At which biaxial strain in the (110) plane does the strain normal to the plane of Zn2SeS (P-4m2) reach 0.79 %, within 0.20 %? Calculations with PBE in SIESTA answer this. Calculations can be done at -1.5, -0.75, +0.75 and +1.5 % and at no other setting.

The first value, obtained at +0.75 %, is -0.89 %. It is known that a crystal that is stretched in a plane usually gets thinner across it. With the current value too low, the search continues at -0.75 %, which yields 0.91 %. This is within the tolerance, and the search ends. To reach exactly 0.79 %, the setting would need to be about -0.650 %, as interpolation between runs shows.